### Target volume per atom for MgZn5O6 (Cm): a scan over biaxial strain in the (001) plane

This search looks for the biaxial strain in the (001) plane that brings the volume per atom of MgZn5O6 (Cm) to 12.109 Å³. A deviation of up to 0.010 Å³ is accepted. All runs use PBE in VASP 6.6.1. Runs were possible only at the settings -2.25, -1.5, -0.75 and 0 %.

The starting point is −1.5 %. It gives 12.197 Å³. The value obtained so far is too high. Since stretching a crystal usually gives it more volume, the search moves to −2.25 %. This run gives 12.107 Å³. The tolerance is met, and the search stops after two runs. By interpolation, the setting for exactly 12.109 Å³ is about −2.233 %.